This section searches 11 films that contain tellurium for an ionisation energy of 5.564 eV, with a tolerance of 0.040 eV. Each candidate is calculated in turn with PBEsol using SIESTA. The crystal structures used in these calculations had previously been relaxed with r2SCAN.

The band gap of the candidates, as obtained in earlier calculations, is summarised in the following table.

```
candidate         crystal structure    film  band gap (eV)
Cd5TeSe2S2(100)               I-4m2   8.6 Å            1.3
ZnHg2Te3(010)                  Imm2  13.3 Å            0.9
Sn3TeSeS(11-20)                P3m1   6.4 Å            0.6
Zn2CdHg2Te5(010)               Imm2   6.7 Å            1.4
Zn4HgTe5(11-20)                 R3m   6.5 Å            1.7
Zn5TeSeS3(010)                 Imm2   7.9 Å            1.8
Cu2SiTe3(100)                  Imm2   4.2 Å            0.9
Sc2GeTe4(100)                 I-4m2   8.7 Å            0.5
HgCdTe2(110)                 Pmc2_1   8.0 Å            1.2
Cd3TeSe2(110)                Cmc2_1   4.3 Å            2.4
Cd4Te2SeS(11-20)                R3m   6.6 Å            1.6
```

Earlier results for films that contain tellurium show that those with a larger band gap mostly have a higher ionisation energy. This guides the choice of candidates.

The calculation for Zn2CdHg2Te5(010), taken first, yields 4.968 eV.

Too low a value calls for a larger band gap, so Cd3TeSe2(110) (2.4 eV) follows. It gives 5.859 eV.

Because the result is too high, Zn5TeSeS3(010) is calculated next. Its band gap of 1.8 eV is smaller, and it yields 5.242 eV.

No untried candidate has a band gap between 1.8 eV and 2.4 eV, which is the range that the guiding rule and the results so far indicate for the wanted crystal. The search therefore stops at this point. Its closest result was the value of 5.859 eV for Cd3TeSe2(110).